Among 16 crystals that contain indium, one with an effective electron mass of 0.231 mₑ to within 0.010 mₑ is sought. Each candidate in turn is calculated with rSCAN in GPAW 26.7.0. Relaxation of the crystal structures had been done with PBEsol before the present calculations. From earlier calculations, the minimum direct gaps of the candidates are as follows.

```
candidate  structure  minimum direct gap (eV)
AlIn2N3         P3m1                     0.71
InAlN2           R3m                     1.24
AlInAs2        P-4m2                     1.18
GaInTeS       Pmn2_1                     1.36
Al2GaInO6         R3                     4.08
Y2GaInO6          R3                     3.65
AlGaInAs3       Imm2                     0.97
Al2GaInN4      P-42m                     2.45
Al4GaInN6         Cm                     2.87
VInC2            R3m                     1.37
AlInO3      P6_3/mmc                     3.31
Sc2GaInO6         R3                     4.08
Ga3In2N5          C2                     1.12
LiInO2      I4_1/amd                     3.21
ScInN2           R3m                     1.72
GaInS2        Pmn2_1                     2.14
```

Since earlier results for crystals that contain indium mostly pair a larger minimum direct gap with a larger effective electron mass, the candidates are chosen accordingly. First, AlGaInAs3 is calculated. Its effective electron mass comes out as 0.068 mₑ. To raise the value, a crystal with a larger minimum direct gap is needed. GaInS2, with 2.14 eV, gives 0.290 mₑ. By a linear estimate, a minimum direct gap of about 1.83 eV should meet the target. Among the remaining crystals, ScInN2 lies nearest with 1.72 eV. Its result is 0.222 mₑ. The result agrees with 0.231 mₑ within the tolerance, which identifies this crystal as the one sought.